At which biaxial strain in the (010) plane does the density of states near the Fermi level of Mn5FeSn2 (Amm2) reach 0.852 states/eV per atom, within 0.001 states/eV per atom? This is answered by calculations with rev-vdW-DF2 in VASP. The crystal structures were relaxed beforehand with PBE. Only the settings -2.4, -1.2, 0, +1.2 and +2.4 % can be computed.

Starting at 0 %, the calculation gives 0.873 states/eV per atom.

This is too high. One run does not show which direction to take, so a second run is made at −2.4 %, giving 0.849 states/eV per atom.

The results at −2.4 % and 0 % bracket the target. A run at −1.2 %, between them, gives 0.851 states/eV per atom.

The target is reached within the tolerance after three runs, and the search ends here.

Linear interpolation between the runs places the exact value 0.852 states/eV per atom at roughly −1.15 %.